Goal: a mean nearest-neighbour distance of 2.581 Å for GaInAs2 (R3m), within 0.002 Å, by tuning the biaxial strain in the (0001) plane. Calculations: PBE in CP2K 2026.2. I can only run the calculations at 0, +1.2, +2.4 and +3.6 %.

The first run, at 0 %, gives 2.548 Å. So far the result is too low. I know that stretching a crystal usually moves its atoms apart, so the next setting to try was +1.2 %. It gave 2.559 Å.

Drawing a straight line through the last two points puts the target near +3.6 %. At +3.6 %, the nearest available, the result is 2.580 Å. That matches 2.581 Å within tolerance. Done.